## Finding the biaxial strain in the (001) plane that gives NaBr (rock salt) the wanted band gap

Using G0W0@LDA in ABINIT 10.8.3, I search for the biaxial strain in the (001) plane at which the band gap of NaBr (rock salt) equals 6.44 eV, within 0.01 eV. The geometries were fixed in advance by a relaxation with PBE, and these calculations used them as they were. For this question, I am limited to -1.2, 0, +1.2 and +2.4 %.

At 0 % the calculation gives 6.48 eV. The value so far is too high, but I do not yet know which way to go. A second run at −1.2 % gives 6.52 eV. The linear estimate from the last two runs puts the target at about +1.2 %. The nearest setting I can use is +1.2 %, and there I get 6.43 eV. This result lies within the tolerance of the target value, so no further run is needed.

To close, I list the runs described above in the table below, kept in the order in which I ran them.

| strain (%) | band gap (eV) |
|---|---|
| 0 | 6.48 |
| −1.2 | 6.52 |
| 1.2 | 6.43 |